For GaSe (P-6m2), the aim was to find the biaxial strain in the (0001) plane at which the maximum zone-centre phonon frequency without LO shift reaches 294.5 cm⁻¹, to within 0.7 cm⁻¹. The calculations were made with PBE+D3(BJ) in VASP 6.6.1. Runs are possible only at the following settings: 0, +1.2, +2.4 and +3.6 %.

I began at +1.2 %, which gave 298.5 cm⁻¹. The result is too high, but a single run cannot indicate the direction. A second run at +3.6 % gave 289.3 cm⁻¹.

The last two runs, joined by a straight line, suggest about +2.2 %. At +2.4 %, the nearest setting available, the result was 294.3 cm⁻¹. As this is within the tolerance, no further runs were needed. The search took three runs in total.